Finding the pressure at which P4SeS5 (Cm) reaches a target lattice parameter c

Which pressure gives P4SeS5 (Cm) a lattice parameter c of 8.67 Å? We accept results within 0.01 Å. The calculations use the unnamed code with PBE+D3(BJ). We can only run the calculation at 0, 0.5, 1 and 2 GPa. No other settings are available.

Our first calculation is at 0 GPa. It yields 8.82 Å.

With the value too high, and knowing that pressure usually shortens the lattice parameters, we choose 0.5 GPa. This run gives 8.73 Å.

We draw a straight line through the last two results. It meets the target near 0.83 GPa. We run at 1 GPa, the closest setting, and get 8.67 Å.

This meets the target. The search is over after three runs.

The next table gives every run from this text, from first to last.

| pressure (GPa) | c (Å) |
|---|---|
| 0 | 8.82 |
| 0.5 | 8.73 |
| 1 | 8.67 |